At which share of Zn replaced by Cd does the lattice parameter b of MgZn2O3 (Cm) come to 3.435 Å, within 0.010 Å? We answer this with calculations using r2SCAN in VASP 6.6.1. Calculations were possible only at 0, 25, 50, 75 and 100 %.

Our first run is at 25 %, and it comes out at 3.301 Å. The result falls short of the target, and one run gives no direction, so the next run is at 75 %. It gives 3.403 Å. A straight line through the last two runs reaches the target at about 91 %. The nearest available setting is 100 %, which gives 3.462 Å. The results for 75 % and 100 %, two neighbouring settings, bracket the target of 3.435 Å, but each lies outside the tolerance. The nearest is the one for 100 %, which gives 3.462 Å. A straight line between the two results crosses the target at about 89 %.